Take 13 crystals of space group Imm2. We're looking for an effective hole mass of 0.36 mₑ, to within 0.07 mₑ. We compute one candidate at a time, with GLLB-SC in GPAW. One thing to know: the crystal structures came from an earlier relaxation with r2SCAN.

Earlier calculations gave the band gap for every candidate. The table lists them.

| candidate | band gap (eV) |
|---|---|
| Si3Ge5Sn2 | 0.55 |
| CaGe6N8 | 4.89 |
| SrGe6N8 | 4.85 |
| MgCd2SeS2 | 3.05 |
| ZnCd2SeS2 | 2.20 |
| Si5Ge | 0.98 |
| B3As2N | 0.41 |
| Si4GeSn | 0.47 |
| Hf3Si3N8 | 3.17 |
| Si2Ge3Sn | 0.53 |
| BaGe6N8 | 4.69 |
| Cd2HgSeS2 | 1.03 |
| Ga2BP3 | 1.42 |

Earlier results on crystals of space group Imm2 tell us something. Band gaps and effective hole masses mostly rise together there. A larger band gap points to a larger effective hole mass. That guides the search. The first run is MgCd2SeS2, and it gives 0.49 mₑ. Too high. So next we want a smaller band gap. That's ZnCd2SeS2, at 2.20 eV. It gives 0.34 mₑ. This crystal fits. The search ends here.